Biaxial strain in the (001) plane as a route to a target static permittivity in Ba2SnO4 (I4/mmm)

This search looks for the biaxial strain in the (001) plane at which the static permittivity of Ba2SnO4 (I4/mmm) equals 16.73, to within 0.20. All runs are done with r2SCAN in the unnamed plane-wave code. The available settings are -1.6, -0.8, 0, +0.8 and +1.6 %, and no others can be run.

At 0 %, the first value is 17.35. Too high so far. To learn the direction, a second run is made at -0.8 %, giving 16.66.

That meets the target within the tolerance, so the search finishes with two runs. An interpolation between the runs puts exactly 16.73 at about -0.719 %.